The task is to find the biaxial strain in the (0001) plane at which the density of AlGaCu2O4 (P-3m1) reaches 5.75 g/cm³, within 0.01 g/cm³. This is answered by calculations with PBEsol in Quantum ESPRESSO 7.5. Calculations can be carried out only at the following settings: -0.8, 0, +0.8 and +1.6 %.

A first run is made at −0.8 %. It gives 5.82 g/cm³. It is known that stretching a crystal usually lowers its density. As the value so far is too high, the next setting lies on the side this indicates, and the run at +0.8 % gives 5.67 g/cm³.

Taking the last two runs and assuming a straight line, the target is expected near −0.05 %. The nearest possible setting is 0 %, and it gives 5.75 g/cm³. The target is thus met within the tolerance, and the search concludes after three runs.